**Steering TiV2 (cubic Laves) towards a target transverse strain through the strain along [111] under uniaxial stress**

Calculations with r2SCAN, run in VASP 6.6.1, are used to find the strain along [111] under uniaxial stress that brings the transverse strain of TiV2 (cubic Laves) to -0.650 %, allowing 0.080 % either way. The calculations can only be run at a fixed set of settings, however: -1.5, -0.75, +0.75 and +1.5 %.

A first calculation at -1.5 % comes out at 0.881 %. Because a crystal that is stretched in one direction usually shrinks across it, a value that is too high points towards -0.75 %. Running that setting yields 0.441 %. The change was in the right direction, though too small. Pushing on to +0.75 % gives -0.422 %. Since the last step helped but did not reach the target, the following run is further along, at +1.5 %, with a result of -0.829 %. Neither +0.75 % nor +1.5 % will do, although the target of -0.650 % sits between their results. These are neighbouring settings, so nothing in between is available. The best that can be offered is +1.5 %, at -0.829 %, while a linear estimate places the ideal setting near +1.17 %.